The question was which of 13 crystals that contain silicon had a band gap of 1.50 eV, within 0.20 eV. We calculated the band gap one candidate at a time, with PBEsol in Quantum ESPRESSO 7.5. The crystal structures had been relaxed with PBE before these calculations.

The table below lists the known mean atomic mass of each candidate.

```
candidate           mean atomic mass (u)
SiGe3SnPbN8 (Pm)                    48.9
Si5GeP8 (Cc)                        32.9
Co2NiPtSi8 (R3m)                    49.7
SiO2 (C2/c)                         20.0
TaSi2Ge2C (P3m1)                    65.7
SiSn (NiAs type)                    73.4
Co4RuSi10 (I4/mmm)                  41.2
SiGe (wurtzite)                     50.4
ZrSiC2 (R3m)                        35.8
NbSi2 (P6_222)                      49.7
CoNiRu2Si8 (R3m)                    45.4
ZrSi2GeO8 (Pm)                      29.0
HfSi3O8 (P2)                        32.6
```

Among crystals that contain silicon, a higher mean atomic mass had mostly gone with a smaller band gap in earlier results. We used this to choose.

A first calculation on Co4RuSi10 gave a band gap of 0.00 eV. Below the target. A crystal with a lower mean atomic mass was needed. We took ZrSi2GeO8 (29.0 u), which gave 1.49 eV. The crystal matched the target. We stopped here.